**The maximum atomic spin moment of films that contain iron and the selection of a candidate**

Which of 11 films that contain iron has a maximum atomic spin moment of 2.66 μB, within 0.03 μB, is settled here by calculating the candidates one after another with PBE in the unnamed plane-wave code. Earlier calculations give the density of states near the Fermi level of each candidate, as listed below.

| candidate | crystal structure | film | DOS within 0.2 eV of the Fermi level (states/eV per atom) |
|---|---|---|---|
| Fe2Co3Pt(100) | – | 8 Å, Pt at the surface | 1.04 |
| FeCoNi(11-20) | P3m1 | 5.0 Å | 1.24 |
| FeCu4(10-11) | R-3m | 4.4 Å | 0.54 |
| FePt(10-10) | R-3m | 3.9 Å | 0.97 |
| Fe3Ni2(001) | C2/m | 11.0 Å | 0.95 |
| FeNiB2(100) | I-4m2 | 4.4 Å | 0.60 |
| FeNi3(100) | I4/mmm | 7.1 Å | 1.17 |
| Fe7Co2C3(100) | – | 8 Å, Co at the surface | 0.90 |
| FeCo(100) | – | 8 Å, Fe at the surface | 1.06 |
| Al2Fe3Ni5(101) | – | 10 Å, Al at the surface | 0.67 |
| FeSb2(001) | Pnnm | 8.3 Å | 0.92 |

The choice of the next candidate draws on earlier results for films that contain iron: there, a higher density of states near the Fermi level mostly accompanies a larger maximum atomic spin moment.

For FeCo(100), the first candidate, the maximum atomic spin moment comes out as 2.90 μB. Since the value is too high, a crystal with a lower density of states near the Fermi level is chosen next. This is Fe7Co2C3(100), with 0.90 states/eV per atom, and it gives 2.63 μB. This crystal is therefore the one that was sought.